Effect of thickness of a film with (0001) faces on the electron affinity of Al2O3 (R-3c), with a target value in view

Using rSCAN in VASP 6.6.1, I look for the thickness of a film with (0001) faces at which Al2O3 (R-3c) reaches an electron affinity of 1.38 eV, within 0.01 eV. Structures had been relaxed with PBEsol prior to these runs. Available settings: 6.5, 8.7, 10.8 and 13 Å. Calculations at other settings are not possible.

My first run is at 13 Å. It gives 1.35 eV. My first run used the setting at one end of the range, and its result came out too low. That leaves only settings on one side, so I ran 10.8 Å next, which gives 1.38 eV. This meets the target within the tolerance, which ends the search after two runs.